The question is at which shear strain between [001] and [110] the Fermi velocity of Ir (fcc) reaches 8.07 ×10⁵ m/s, within 0.01 ×10⁵ m/s. We answer it with r2SCAN calculations in the unnamed code. The runs can only be carried out at the following settings: 0, +1.8, +3.6 and +5.4 %.

The first run, at 0 %, gives 8.17 ×10⁵ m/s. Because the opening run was made at an extreme setting and already gave a value that is too high, the search can only move in one direction. We continue with +1.8 %, which yields 8.14 ×10⁵ m/s.

A straight line through the last two runs reaches the target at about +6.0 %. The nearest available setting is +5.4 %, which gives 7.99 ×10⁵ m/s. A straight line through the two latest points gives about +3.5 %. We run the nearest available setting, +3.6 %, and get 8.07 ×10⁵ m/s. Since this value is within the tolerance, we stop here, after four runs.